Using PW91 in Elk, we looked for the biaxial strain in the (111) plane at which the minimum direct gap of ZnSe (zinc blende) comes to 0.995 eV, allowing a deviation of 0.010 eV. All structures were relaxed with PBE before these calculations. Calculations are available only at 0, +1, +2 and +3 %, so the answer is limited to these settings.

The first run, at +2 %, gives 0.895 eV. As the result is too low and the direction is not yet known, a second run at 0 % followed, giving 1.101 eV. A linear estimate from the last two runs points to about +1.0 %. We used +1 %, as near to this as possible, and found 0.993 eV. This is within the tolerance, which ends the search after three runs.

All of these runs are collected in the following table in the order in which they were carried out.

```json
[
  {"strain (%)": 2, "minimum direct gap (eV)": 0.895},
  {"strain (%)": 0, "minimum direct gap (eV)": 1.101},
  {"strain (%)": 1, "minimum direct gap (eV)": 0.993}
]
```